# Screening crystals of three elements for a target band gap

Which of 12 crystals of three elements has a band gap of 3.369 eV, within 0.100 eV? We calculate the band gap with PBEsol+D3 in GPAW, one candidate at a time. For the geometry, we used structures that had already been relaxed with PBEsol.

Each candidate comes with a known mean atomic mass, shown in this table.

\begin{tabular}{lrr}
\hline
candidate & structure & mean atomic mass (u) \\
\hline
Cd2TeSe & P4/mmm & 107.85 \\
Mg3ZnO4 & Cmmm & 25.29 \\
MgZn3O4 & P3m1 & 35.56 \\
CuAuSn2 & P-3m1 & 124.48 \\
BaMg2Sb2 & P-3m1 & 85.89 \\
AgAuO2 & P-3m1 & 84.21 \\
Al3BiAs2 & Imm2 & 73.30 \\
GaCuCl4 & Cmmm & 45.84 \\
AlB3As4 & P-43m & 44.89 \\
BaSi6N8 & Imm2 & 27.86 \\
TeH2O3 & P1 & 29.60 \\
Al7GaN8 & Cm & 23.17 \\
\hline
\end{tabular}

To choose the next candidate, we use a trend seen in earlier results for crystals of three elements: those with a higher mean atomic mass mostly have a smaller band gap.

First we calculate GaCuCl4 and obtain 0.152 eV. Since we are below the target, we move to a lower mean atomic mass and try Al7GaN8, with a mean atomic mass of 23.17 u. This gives 3.795 eV. Fitting a straight line through the last two results, the target lies near a mean atomic mass of 25.82 u. So we try Mg3ZnO4, with a mean atomic mass of 25.29 u, and obtain 3.342 eV. We are within the tolerance now, so the search stops here with this crystal after three runs.